Pressure of Al2Au (Fm-3m) as a function of uniaxial strain along z

To find the uniaxial strain along z that gives Al2Au (Fm-3m) a pressure of -2.9 GPa (within 0.2 GPa), we ran a series of PBE calculations in the unnamed code. For this question, the choice is limited to -3, -2.5, -2, -1.5, -1, -0.5, +0.5, +1, +1.5, +2, +2.5 and +3 %, since those are the only settings at which runs are possible.

We start at +2 %. This gives -2.0 GPa. At this point the result is too high. It is known that stretching a crystal lowers the pressure in it. Following that, the next run uses +2.5 %, and the value there is -2.4 GPa. A linear estimate from the last two runs puts the target near +3.12 %. We run at +3 %, the closest available setting, and get -2.9 GPa. The target is met at +3 %, with -2.9 GPa.